### Which of the crystals of three elements has the wanted effective hole mass

Among 11 crystals of three elements, we look for one with an effective hole mass of 1.5 mₑ ± 0.1 mₑ. Candidates are calculated one by one with rev-vdW-DF2 in CP2K. Table: band gap for each candidate, from earlier calculations.

```
candidate,band gap (eV)
Zr2SeS3 (Cm),0.569
Li2SiO3 (Cmc2_1),5.125
PtSnS4 (P3m1),0.554
PbSeO3 (P2_1/m),2.753
Sr2ZnP2 (I4/mmm),0.342
Mg3PbSe4 (P-43m),1.145
ZrHf3S8 (C2/m),0.800
ZrWO5 (Pm),0.738
Zn3MoN4 (Pmn2_1),2.087
ZrPtS4 (P2/m),0.589
WSeS (P3m1),0.741
```

Earlier results for crystals of three elements show that those with a larger band gap mostly have a larger effective hole mass. This guides the choice.

First candidate: Zr2SeS3, with 0.4 mₑ. The result is below the target. A larger band gap is needed, so Zn3MoN4 (2.087 eV) comes next and gives 1.5 mₑ. This crystal meets the target 1.5 mₑ, and the search ends.